We now seek, among 11 crystals that contain aluminium, a crystal with a formation energy of -1.1919 eV/atom, allowing 0.0400 eV/atom. The formation energy is obtained with PBEsol in VASP 6.6.1 for one candidate after another. The following table gives, for each candidate, the volume per atom obtained in earlier calculations.

| candidate | volume per atom (Å³) |
|---|---|
| AlCuAg2 (Cm) | 14.82 |
| AlGa4InAs2P4 (Cm) | 21.76 |
| ScAl4Ga2InO12 (Pm) | 10.49 |
| TiAlTlAs2 (P-4m2) | 24.66 |
| Al3InCu2 (Fmm2) | 15.68 |
| HfAlPd2 (P4/mmm) | 15.60 |
| Sc4Al3GaIn2N10 (Cm) | 10.43 |
| AlGaTl2Se4 (I-42m) | 25.26 |
| Al3GaIr4 (Im-3m) | 13.47 |
| LiAl3Ag2Te6 (P31m) | 26.15 |
| Al3AgAs2Se2 (P-4m2) | 23.55 |

For crystals that contain aluminium, previous results indicate that the volume per atom and the formation energy tend to rise together, those with a larger volume per atom mostly having a higher formation energy. We use this to pick candidates.

Starting with TiAlTlAs2, we find a formation energy of -0.2014 eV/atom. To bring the value down, we move to a smaller volume per atom and take HfAlPd2, at 15.60 Å³. The calculation gives -0.7874 eV/atom. This is too high, so the next candidate should have a smaller volume per atom: Al3GaIr4, with a volume per atom of 13.47 Å³. It gives -0.8024 eV/atom. The result lies above the target. We therefore turn to a crystal with a smaller volume per atom, namely Sc4Al3GaIn2N10 (10.43 Å³), and obtain -1.1697 eV/atom. Since the result is within the tolerance, the search has found its crystal.